Choosing the biaxial strain in the (0001) plane that gives GaInTeSe (P-3m1) a wanted mean nearest-neighbour distance

This search concerns GaInTeSe (P-3m1) and its mean nearest-neighbour distance. The target is 2.656 Å, with a tolerance of 0.001 Å. The setting to vary is the biaxial strain in the (0001) plane, and the runs use PBE+D3(BJ) in VASP. We can run calculations at the following settings only: -1, 0, +1 and +2 %.

A first calculation at 0 % yields 2.638 Å. The current value is too low. From physics, stretching a crystal usually moves its atoms apart. The search therefore moves to +1 %. This run gives 2.647 Å. A straight line through the two latest runs suggests about +2.0 %. The run is made at +2 %, the closest available setting. It gives 2.656 Å. That meets the target of 2.656 Å. No further runs are needed.